**Pressure as a means of setting the maximum zone-centre phonon frequency without LO shift of GaBPN (P3m1)**

For GaBPN (P3m1), the question is which pressure brings the maximum zone-centre phonon frequency without LO shift to 860.3 cm⁻¹, within 4.0 cm⁻¹. This is answered by calculations with PBE in VASP. Runs are limited to 0, 5, 10 and 15 GPa, and no intermediate settings are available.

Starting at 10 GPa, we obtain 913.1 cm⁻¹. As the result is too high and the direction of change is not yet known, a second calculation follows at 0 GPa. It yields 858.7 cm⁻¹. This lies within the tolerance, and the search is complete after two runs in total.